Crystals that contain tin: selection by density of states near the Fermi level

The aim was to find which of 14 crystals that contain tin had a density of states near the Fermi level of 0.572 states/eV per atom, within 0.030 states/eV per atom. The density of states near the Fermi level was calculated with LDA in GPAW for one candidate at a time. Previously calculated values of the volume per atom for the candidates were as follows.

| candidate | volume per atom (Å³) |
|---|---|
| Ge3Sn (P3m1) | 24.895 |
| Ge7Sn (R3) | 21.451 |
| NiSn (P6/mmm) | 16.242 |
| Si2GeSn (Pmma) | 23.281 |
| Ge3Sn (P-4m2) | 24.950 |
| Ge3Sn5 (P-43m) | 29.099 |
| ReSnS4 (P-6m2) | 18.873 |
| Sc4CdSnC2 (P-6m2) | 17.221 |
| MgZnSn (half-Heusler) | 20.539 |
| GeSn5Pb4 (Imm2) | 34.551 |
| HfRu2Sn (Heusler) | 15.761 |
| MnRu2Sn (Heusler) | 14.143 |
| Hf3Ag3Sn2 (P4mm) | 18.860 |
| Ge2Sn3C (P3m1) | 23.358 |

The choice of candidates was guided by earlier results for crystals that contain tin, in which the density of states near the Fermi level was mostly lower where the volume per atom was larger.

The first candidate was Ge2Sn3C, whose density of states near the Fermi level came out as 0.116 states/eV per atom. Being too low, the result led to the choice of MnRu2Sn, a crystal with a smaller volume per atom of 14.143 Å³, which yielded 0.718 states/eV per atom. A linear estimate based on the last two results gave a volume per atom of about 16.378 Å³. The candidate NiSn, with 16.242 Å³, was closest and resulted in 0.592 states/eV per atom. This crystal matched the target of 0.572 states/eV per atom, and the search ended after three runs.